Using SIESTA 5.4.2 and PBE, we search for the thickness of a film with (11-20) faces at which TiMoN2 (P-6m2) reaches a work function of 3.58 eV within 0.01 eV. Calculations are available only at the following settings: 4.3, 5.7, 7.2 and 8.6 Å.

A first calculation at 8.6 Å returns 3.64 eV.

Our first choice was an extreme setting, and it produced a value that is too high. Only one side of the range is left to search. Running 5.7 Å gives 3.58 eV.

Since this result is within the tolerance of the target, no further run is needed.